The question addressed is which of 9 crystals with the zinc-blende structure reaches an effective hole mass of 0.62 mₑ, within 0.07 mₑ. The effective hole mass is obtained candidate by candidate from GFN1-xTB calculations in tblite 0.8.0.

The minimum direct gap of each candidate is known from earlier calculations and is listed below.

| candidate | minimum direct gap (eV) |
|---|---|
| GeC | 3.0 |
| BP | 3.2 |
| AgBr | 2.6 |
| CuCl | 1.8 |
| BAs | 3.5 |
| SiGe | 1.9 |
| BN | 9.9 |
| CuBr | 2.2 |
| CuI | 2.7 |

Among crystals with the zinc-blende structure, a larger minimum direct gap has in earlier results mostly gone with a smaller effective hole mass, and the selection is guided accordingly.

For CuI, the first candidate, the effective hole mass comes out as 0.83 mₑ. Since the result is too high, the search moves to a larger minimum direct gap. The candidate BP, whose minimum direct gap is 3.2 eV, gives 0.24 mₑ. Drawing a straight line through the two most recent results, one expects the target at a minimum direct gap of roughly 2.9 eV. Among those left, GeC (3.0 eV) is nearest, and its result is 0.43 mₑ. The screening stops here without a result. Taken together, the computed values and the selection rule indicate a minimum direct gap between 2.7 eV and 3.0 eV for the wanted crystal, and none of the candidates still untried lies in that range. The value closest to the target of 0.62 mₑ was 0.43 mₑ, obtained for GeC.